## Finding the strain along [110] under uniaxial stress that sets the volume per atom of MgAuSn (half-Heusler)

For MgAuSn (half-Heusler) we seek the strain along [110] under uniaxial stress that brings its volume per atom to 22.119 Å³, allowing a tolerance of 0.020 Å³. The calculations are run with PBEsol in GPAW. It should be borne in mind that the computations are limited to -1.2, 0, +1.2 and +2.4 %.

At 0 % the calculation gives 22.027 Å³.

As the current value is too low and stretching a crystal usually gives it more volume, the search moves to +2.4 %. This gives 22.240 Å³.

Drawing a straight line through the two most recent results, we expect the target near +1.0 %. We therefore run at +1.2 %, the closest setting to hand, and obtain 22.133 Å³.

With 22.133 Å³ at +1.2 %, the target of 22.119 Å³ is met. In total three runs were needed.